**Target band gap for MgTe (wurtzite): search over share of Mg replaced by Zn**

For MgTe (wurtzite), we look for the share of Mg replaced by Zn at which the band gap equals 2.10 eV to within 0.03 eV. Each run uses HSE06@PBE in GPAW. Before these calculations, all structures were relaxed with a different method, PBE. Only the settings 0, 25, 62.5, 75 and 100 % can be computed, and the search is restricted to them.

We start at 25 % and obtain 2.62 eV. This is too high, and one run does not show which way to go. A second run at 75 % gives 2.09 eV. This is within the tolerance, so the search stops here. The runs suggest that exactly 2.10 eV corresponds to about 74.1 %.